### Choosing the strain along [0001] under uniaxial stress for Ti4C3 (R3m) to reach a set uniaxial stress

This search looks for the strain along [0001] under uniaxial stress that brings the uniaxial stress of Ti4C3 (R3m) to -2.489 GPa, with a tolerance of 0.500 GPa, using MACE-MPA-0 calculations run in MACE 0.3.16. The available settings for this search are -2, -1, +1 and +2 %, so the answer has to be taken from these alone.

Starting at -2 %, we obtain -5.275 GPa.

With the value too low, the choice of the next setting follows from the fact that more stretching needs more tensile stress. Accordingly, -1 % is tried next, and it yields -2.649 GPa. This is within the tolerance of the target, so the search ends here.